To find the biaxial strain in the (010) plane at which TaWMo2S8 (Imm2) has a volume per atom of 18.4 Å³ (within 0.1 Å³), calculations were run with PBE+D3(BJ) using the unnamed plane-wave code. Within this data set, results can only be looked up at 0, +1.2, +2.4 and +3.6 %.

A first run is made at 0 %. It gives 17.6 Å³. At this point the value is too low. The search continues on the side given by the fact that stretching a crystal usually gives it more volume, which leads to +2.4 % and a result of 18.4 Å³. At +2.4 %, the value of 18.4 Å³ is close enough to 18.4 Å³, and the search stops there after two runs.